Target: work function of VO2 (P4_2/mnm) equal to 5.723 eV within 0.008 eV, varying thickness of a film with (100) faces. Method PW91, code SIESTA. The structures had been relaxed with PBEsol beforehand. Only 4.5, 6.8, 9.1 and 11.3 Å can be run, and nothing in between.

The initial calculation at 4.5 Å gives 5.423 eV. Too low at the extreme setting means the remaining settings are all on one side. The next run uses 6.8 Å and returns 5.704 eV. That step went the right way but not far enough, so next is 11.3 Å: 5.745 eV. The target is bracketed by 6.8 Å and 11.3 Å. At 9.1 Å, between the two, the result is 5.724 eV. This meets the target within the tolerance. Total: four runs.